Runs with PBE in CP2K determine at which strain along [100] under uniaxial stress the density of Zn5Ni4Pt (C2/m) comes to 9.92 g/cm³, within 0.01 g/cm³. Calculations are available only at -3, -1.5, 0, +1.5 and +3 %.

At 0 %, the first run yields 9.88 g/cm³.

The current value is too low, and stretching a crystal usually lowers its density. The search therefore moves to -1.5 %, which yields 9.92 g/cm³. This lies within the tolerance, and the search is complete.